### Screening of crystals of three elements for a given maximum zone-centre phonon frequency without LO shift

Among 10 crystals of three elements, one with a maximum zone-centre phonon frequency without LO shift of 360 cm⁻¹ (tolerance 20 cm⁻¹) is sought. Candidates are calculated one by one using revPBE+D3(BJ) in SIESTA. Earlier calculations give the following values of mean nearest-neighbour distance for the candidates.

| candidate | structure | mean nearest-neighbour distance (Å) |
|---|---|---|
| ZnSiN2 | R3m | 1.78 |
| NaInSe2 | R-3m | 2.83 |
| Ga3SbAs2 | Imm2 | 2.50 |
| MgZnO2 | P-6m2 | 2.02 |
| Rb2ICl | P4/mmm | 3.57 |
| Mg4As2Se | P-6m2 | 2.54 |
| In3SbP2 | P3m1 | 2.60 |
| GaInN2 | R3m | 2.01 |
| MgGeN2 | R3m | 1.89 |
| ZnAu2O4 | I4_1/amd | 2.01 |

The choice of candidates follows a trend seen earlier for crystals of three elements. Where the mean nearest-neighbour distance is larger, the maximum zone-centre phonon frequency without LO shift is mostly lower. The search begins with NaInSe2, for which the result is 217 cm⁻¹. The result is too low. Mg4As2Se, with a smaller mean nearest-neighbour distance (2.54 Å), follows and gives 436 cm⁻¹. A straight line through the two latest points meets the target near a mean nearest-neighbour distance of 2.64 Å, so In3SbP2 (2.60 Å) is chosen. Result: 322 cm⁻¹. Search stopped. Judging by the results and the rule that guided the search, the mean nearest-neighbour distance of the wanted crystal should lie between 2.54 Å and 2.60 Å. None of the candidates left untried has a mean nearest-neighbour distance in that range. The closest result came from In3SbP2, at 322 cm⁻¹. In total, three runs were made.